This section searches 13 crystals that contain chromium for a Debye temperature of 437.67 K, with a tolerance of 20.00 K. The Debye temperature is calculated for each candidate in turn, with SevenNet-0 in SevenNet.

For each candidate, the mean nearest-neighbour distance is already known from earlier calculations:

```
candidate	structure	mean nearest-neighbour distance (Å)
MnCr4FeS8	F-43m	2.352
Cr5Ni4Pt	P4/mmm	2.526
CrAu3	Cu3Au type	2.911
NbCrO4	Cmcm	1.892
Cr2PtW	Ama2	2.463
VCrB2	Cm	1.979
Ti4CrN5	Immm	2.081
HfCrC2	R-3m	2.149
Hf3Nb3CrN7	Cm	2.126
CrB2	P6/mmm	1.901
VCrB2	P-1	1.982
Cr3GaN	Pm-3m	2.072
Cr3Pt2W3	R32	2.504
```

Among crystals that contain chromium, a larger mean nearest-neighbour distance has mostly gone with a lower Debye temperature in earlier results, and the search uses this as a guide.

1. The calculation for Ti4CrN5, the first candidate, gives 703.10 K.
2. Since the value is too high, the search turns to a larger mean nearest-neighbour distance, choosing Cr3Pt2W3 (2.504 Å). It gives 250.26 K.
3. Joining the last two results with a straight line points to a mean nearest-neighbour distance of roughly 2.329 Å. Of those left, MnCr4FeS8, at 2.352 Å, is nearest. It gives 316.06 K.
4. That is too low, so a crystal with a smaller mean nearest-neighbour distance comes next: HfCrC2, whose mean nearest-neighbour distance is 2.149 Å. It gives 499.70 K.

The search ended without a match. Judging by the results so far and the rule that guided the search, the wanted crystal should have a mean nearest-neighbour distance between 2.149 Å and 2.352 Å, but none of the untried candidates falls in that range. The closest result was that of HfCrC2, at 499.70 K.